We looked for the pressure at which the change in volume per atom of Ga3AlAs4 (Amm2) comes to -7.686 %, give or take 0.300 %. All runs were done with PBE in VASP. Keep in mind that results exist only at 2, 4, 6 and 8 GPa.

Starting at 4 GPa, we get -5.447 %. Too high so far. To see which way the value moves, we add a run at 2 GPa, which gives -2.934 %.

A linear estimate from the last two runs points to about 5.8 GPa. We use 6 GPa, the closest setting available, and get -7.651 %. That is within the tolerance, so the search stops here.

The table below lists every run from the text above, from first to last.

| pressure (GPa) | change in volume (%) |
|---|---|
| 4 | -5.447 |
| 2 | -2.934 |
| 6 | -7.651 |